Finding the number of layers that gave Ga2SeS (P6_3mc) a set minimum direct gap

The question was at which number of layers the minimum direct gap of Ga2SeS (P6_3mc) came to 1.19 eV, within 0.06 eV. This was answered by PBE+D3(BJ) calculations in VASP 6.6.1. We could run the calculations at 1, 2, 3 and 4 layers, and at no other settings.

A first calculation at 2 layers gave 1.73 eV. Too high. With only one point the direction was not known, so a second run followed at 1 layer, giving 2.30 eV.

Since the last step had gone the wrong way, a run on the other side, at 3 layers, was made next. It gave 1.40 eV. The change went toward the target but did not reach it. A run further on, at 4 layers, gave 1.15 eV. The search ended here, since the result was inside the tolerance. Total: four runs.